The search determines the biaxial strain in the (100) plane at which the strain normal to the plane of SiGe (Pmma) reaches −0.9 % to within 0.1 %, using PBE calculations in GPAW. Values exist only at -2.4, -1.2, +1.2 and +2.4 %, with no intermediate settings.

The search starts at −1.2 %, with 0.6 %.

It is known that a crystal that is stretched in a plane usually gets thinner across it. As the value obtained so far is too high, +2.4 % is chosen next and yields −0.9 %. This is within the tolerance of the target, and the search ends.